Calculations with WC in GPAW 26.7.0 were made, one candidate at a time, to find which of 12 crystals of space group P4mm had a Fermi velocity of 3.3 ×10⁵ m/s within 0.1 ×10⁵ m/s. The crystal structures had been relaxed with PBE beforehand. Known values of the mean atomic mass for the candidates were as follows:

| candidate | mean atomic mass (u) |
|---|---|
| MnCo2Ni | 57.9 |
| AlCoAgPt | 97.2 |
| Ni2PdPt | 104.7 |
| Fe2PdPt | 103.3 |
| NiPtSiGe | 88.6 |
| FePdRh2 | 92.0 |
| TiFeCoPt | 89.4 |
| AlAgPtIr | 130.5 |
| Co2NiAg | 71.1 |
| TiFeCoNi | 55.3 |
| TiFeCoCu | 56.5 |
| AlNiAgPt | 97.2 |

Previous results for crystals of space group P4mm indicated that the Fermi velocity mostly rose with the mean atomic mass, those with a higher mean atomic mass having a higher Fermi velocity. The search followed this. The calculation for TiFeCoCu, taken first, gave 2.1 ×10⁵ m/s. Too low, so the search moved to a higher mean atomic mass, choosing NiPtSiGe at 88.6 u. It gave 5.9 ×10⁵ m/s. A straight line through the last two results put the target at a mean atomic mass of about 66.6 u. Of the candidates left, Co2NiAg came nearest, at 71.1 u, and gave 2.9 ×10⁵ m/s. The search ended without a match. From the results so far and the rule that guided the search, the wanted crystal was expected to have a mean atomic mass between 71.1 u and 88.6 u, but none of the untried candidates fell in that range. The closest result was that of Co2NiAg, at 2.9 ×10⁵ m/s.